The task: find the pressure at which VMoSe2S2 (P-6m2) has a lattice parameter c of 11.87 Å, within 0.03 Å. We use PBE+D3(BJ) in VASP 6.6.1 for each run. The calculations can be done at 0, 1.5, 3 and 4.5 GPa. No other settings are available.

At 0 GPa, the first run gives 12.26 Å.

With the value too high, we look to what we know: pressure usually shortens the lattice parameters. This points to 3 GPa, which gives 11.87 Å. Good, that is within the tolerance. No more runs are needed.